We searched for the thickness of a film with (100) faces that brought the minimum direct gap of YSc2InN4 (I4/mmm) to 1.03 eV, within 0.01 eV, using PBEsol calculations in Quantum ESPRESSO 7.5. Calculations were possible only at 4.6, 7, 9.3 and 11.6 Å, so the search was restricted to these settings.

Starting at 9.3 Å, the calculation returned 0.93 eV. This came out too low, but one run alone did not show the direction, so a second run followed at 4.6 Å, giving 1.21 eV. Because the runs at 4.6 Å and 9.3 Å lay on either side of the target, the calculation was repeated at 7 Å, between them, giving 1.03 eV. This was within the tolerance, and the search ended there.